The question was at which biaxial strain in the (001) plane the volume per atom of Y6ScInN8 (C2/m) reaches 13.68 Å³, within 0.03 Å³. I answered it with PBEsol calculations in VASP. For the setting itself, the options are limited to -1, 0, +1 and +2 %.

First I tried +1 % and got 13.89 Å³. With the current value too high, and given that stretching a crystal usually gives it more volume, the sensible next step was −1 %. It produced 13.50 Å³. A linear estimate from the last two runs gives about −0.1 %. Running at 0 %, the nearest setting available, gave 13.69 Å³. Since that falls inside the tolerance, no further runs were needed. In total it took three runs.